Density of TaNb3N4 (C2/m) as a function of pressure

The target is a density of 10.32 g/cm³ for TaNb3N4 (C2/m), with a tolerance of 0.01 g/cm³. The setting varied is pressure, and each point is calculated with PBEsol in VASP 6.6.1. No settings other than 0, 2.5, 5 and 10 GPa can be run.

The first run, at 2.5 GPa, gives 10.24 g/cm³. The value so far is too low. Since pressure raises the density, the next run uses 10 GPa, which gives 10.46 g/cm³. The last two runs, joined by a straight line, point to about 5.2 GPa. At 5 GPa, the nearest setting available, the result is 10.32 g/cm³. This is within the tolerance, so the search ends after three runs.